# CdSnO2 (P4mm): finding the pressure that gives a chosen volume per atom

Goal: find the pressure at which CdSnO2 (P4mm) has a volume per atom of 18.04 Å³ (±0.05 Å³). All runs used vdW-DF-cx in SIESTA. Runs are only available at 0, 1, 2 and 3 GPa.

The first run, at 0 GPa, gives 18.78 Å³. So far the result is too high. Because pressure lowers the volume per atom, the setting moves to 1 GPa, which gives 18.38 Å³. Drawing a straight line through the last two results gives about 1.8 GPa. At 2 GPa, the closest setting, the result is 18.02 Å³. Close enough to 18.04 Å³, so that ends the search after three runs.